### On the biaxial strain in the (100) plane required for a given maximum zone-centre phonon frequency without LO shift of WSi2 (I4/mmm)

At what biaxial strain in the (100) plane does the maximum zone-centre phonon frequency without LO shift of WSi2 (I4/mmm) reach 446.62 cm⁻¹, to within 2.00 cm⁻¹? This question is addressed here by calculations with PBE in VASP. The set of settings at which calculations were possible is limited to -2.25, -1.5, -0.75 and 0 %.

The first calculation, at 0 %, gives 434.35 cm⁻¹. A value that is too low at an extreme setting leaves only one direction open. Accordingly, -1.5 % was examined next, and it gave 458.84 cm⁻¹. A linear estimate from the last two runs places the target near -0.75 %. The closest setting that can be used is -0.75 %, and there the value is 446.43 cm⁻¹. The result is therefore within the tolerance, and the search concludes.